Using CP2K 2026.2 with PBE, a series of runs for Ca2ZrSnO6 (Fm-3m) was made to locate the pressure that gives a minimum direct gap of 4.39 eV to within 0.04 eV. The geometries used here come from an earlier relaxation with PBEsol. Only the settings 0, 5, 10, 15 and 20 GPa were accessible in the calculations.

A value of 4.23 eV is obtained in the first run, at 10 GPa.
This is below the target, and since a single run does not show which direction to take, a second run follows at 0 GPa, giving 3.81 eV.
Joining the last two runs by a straight line gives an estimate of about 13.8 GPa, and the closest setting that can be used, 15 GPa, gives 4.41 eV.
With this value inside the tolerance, the search is complete.